## Selecting from crystals of space group P-4m2 a crystal of given Young's modulus

Calculations with UPET 0.3.1, using PET-OMat-S, are performed candidate by candidate in order to find which of 10 crystals of space group P-4m2 has a Young's modulus of 76 GPa, within 5 GPa.

From earlier work, the volume per atom is available for each of the candidates, and is collected in the following table.

| candidate | volume per atom (Å³) |
|---|---|
| GaInAs2 | 26.7 |
| MgZn3Se4 | 24.4 |
| NbPt2Mo5 | 16.0 |
| Si14GePb | 21.6 |
| Mn3In2Co3 | 14.3 |
| NiPd2PtSi2 | 15.0 |
| HfVRu2O8 | 12.6 |
| In3AsP2 | 27.5 |
| Fe3Co3Pt2 | 12.6 |
| Mn3Co3Ni2N2 | 10.4 |

Which candidate to try is decided with reference to crystals of space group P-4m2, for which earlier work shows that a larger volume per atom is mostly accompanied by a lower Young's modulus.

The first candidate is NbPt2Mo5, whose Young's modulus comes out at 204 GPa.

The value lies above the target, and GaInAs2, whose volume per atom of 26.7 Å³ is larger, is tried next. The result is 74 GPa.

The target of 76 GPa is matched to within the tolerance, and the search among the crystals stops here.